Zr3HfO8 (P-42m): density controlled by biaxial strain in the (110) plane

For Zr3HfO8 (P-42m), the biaxial strain in the (110) plane is sought at which the density equals 7.443 g/cm³ within 0.002 g/cm³. All runs use PBEsol in the unnamed code. The data cover the settings -3, -2, -1 and 0 % and no others.

A first calculation at 0 % returns 7.263 g/cm³.

At this point the value is too low. From physics, stretching a crystal usually lowers its density, so -1 % comes next, with a result of 7.351 g/cm³.

A straight line through the last two runs reaches the target at about -2.0 %. The nearest available setting is -2 %, which gives 7.438 g/cm³.

A further step in the same direction, to -3 %, returns 7.449 g/cm³.

Settings -3 % and -2 % sit next to each other, and their results enclose 7.443 g/cm³ without either falling within the tolerance. Closest is -2 %, giving 7.438 g/cm³. A linear estimate puts the target at about -2.5 %.

The table below gives every run in the sequence in which it was performed.

```
strain (%)  density (g/cm³)
0                     7.263
-1                    7.351
-2                    7.438
-3                    7.449
```